Finding the biaxial strain in the (0001) plane that gives SrGaGeH (P3m1) a target density

Using LDA in SIESTA 5.4.2, the biaxial strain in the (0001) plane was adjusted from run to run to bring the density of SrGaGeH (P3m1) to 5.23 g/cm³, within 0.01 g/cm³. The available settings are limited to 0, +0.5, +1 and +1.5 %.

The search begins at 0 %, which yields 5.30 g/cm³. The value so far is too high. Since stretching a crystal usually lowers its density, the next run used +1 %, which gave 5.23 g/cm³. The value is accepted, being within the tolerance, and the search ends.